This section determines the thickness of a film with (0001) faces at which SiO2 (P3_221) has a mean nearest-neighbour distance of 1.5899 Å, within 0.0007 Å, using SevenNet-l3i5+D3(BJ) in SevenNet 0.13.0. Calculations can only be run at 7.3, 9.1, 10.9 and 12.7 Å.

With the first setting, 12.7 Å, the value is 1.6041 Å. Because the opening run already used the outermost setting and came out too high, the search could move in one direction only. The next run used 10.9 Å, with the result 1.6010 Å. Moving further in the same direction, to 7.3 Å, yields 1.5896 Å. Since the result falls within the tolerance of the target, the search ends.

All runs described above are listed below in the order in which they were made.

```json
[
  {"thickness (Å)": 12.7, "mean nearest-neighbour distance (Å)": 1.6041},
  {"thickness (Å)": 10.9, "mean nearest-neighbour distance (Å)": 1.6010},
  {"thickness (Å)": 7.3, "mean nearest-neighbour distance (Å)": 1.5896}
]
```